Searching over biaxial strain in the (001) plane for a target minimum optical phonon frequency in Al4SbAs2P (Pm)

For Al4SbAs2P (Pm), we look for the biaxial strain in the (001) plane that gives a minimum optical phonon frequency of 50.3 cm⁻¹ (within 0.5 cm⁻¹). Calculations with PBEsol in VASP 6.6.1 will tell us. Our choice is limited to -3, -2, -1 and 0 %. Any other setting is outside what we can compute.

Run one, at -3 %, gives 42.8 cm⁻¹.
We started at the extreme setting. The value was too low. So we can only move in one direction, and -1 % comes next. It gives 50.0 cm⁻¹.
The result lies within the tolerance. The search is over after two runs.